The task was to find the shear strain between [100] and [001] that brought the mean nearest-neighbour distance of Co2NiCu (Pmm2) to 2.4805 Å, within 0.0020 Å. Calculations were done with EAM in LAMMPS. The search was limited to the settings for which runs were possible, namely 0, +1.12, +2.25 and +3.38 %.

We started at 0 %, which gave 2.5006 Å.

With the first run at one end of the range and its value too high, the remaining settings all lay on one side. We ran +2.25 % next and obtained 2.4795 Å. It was within the tolerance, so the search stopped there.